At which thickness of a film with (11-20) faces does the electron affinity of Be2CdHgS4 (P3m1) attain 4.053 eV, within a tolerance of 0.009 eV? This question is addressed by PBEsol calculations in the unnamed code. Calculations could be carried out only at 3.7, 5.6, 7.5 and 9.3 Å.

At 3.7 Å, the first result is 3.700 eV. A result that is too low at the outermost setting leaves only one direction open. The subsequent run therefore used 5.6 Å, for which the value was 3.961 eV. The result approached the target without attaining it, and the next setting, 7.5 Å, lies further on. It returns 4.030 eV. The direction was right but the step too small. A run at 9.3 Å, further along, gives 4.053 eV. This falls within the tolerance, and the search is accordingly concluded.